At which biaxial strain in the (001) plane does the volume per atom of MnFeNi6 (Fm-3m) reach 11.19 Å³, within 0.01 Å³? Calculations with MACE-MPA-0 in MACE answer this. The accessible settings are limited to -2.25, -1.5, -0.75 and 0 %.

A first run at -1.5 % yields 11.11 Å³.

The current value is too low. It is known that stretching a crystal usually gives it more volume, so the search moves to -0.75 % and obtains 11.19 Å³. The target 11.19 Å³ is met within the tolerance, which ends the search after two runs.